# Thickness of a film with (010) faces needed for a chosen mean nearest-neighbour distance in CrAlB3 (Cm)

The aim here is to find the thickness of a film with (010) faces at which CrAlB3 (Cm) has a mean nearest-neighbour distance of 1.9015 Å, give or take 0.0020 Å. Each run uses PET-OMat-S in UPET 0.3.1. Runs can be done only at 4.4, 5.9, 7.3 and 8.8 Å, and at no other settings.

The search opens with a run at 7.3 Å. The result is 1.8957 Å.

This is too low, and the right direction is not yet known. At 8.8 Å, the second run gives 1.9022 Å.

Close enough to 1.9015 Å, so no further runs are needed.